ZnCu (R-3m): density controlled by share of Zn replaced by Pd

We sought the share of Zn replaced by Pd at which the density of ZnCu (R-3m) reaches 10.085 g/cm³ within 0.100 g/cm³, using PBEsol calculations in VASP. Calculations are available only at the following settings: 0, 33.3, 66.7 and 100 %.

The first run, at 33.3 %, gives 9.387 g/cm³.
This lies below the target. A second run at 100 %, needed to determine the direction of change, yields 10.855 g/cm³.
Drawing a straight line through the two most recent runs gives an estimate of about 65 %. The nearest setting available is 66.7 %, which yields 10.133 g/cm³.
This lies within the tolerance of the target value, and the search therefore stops here.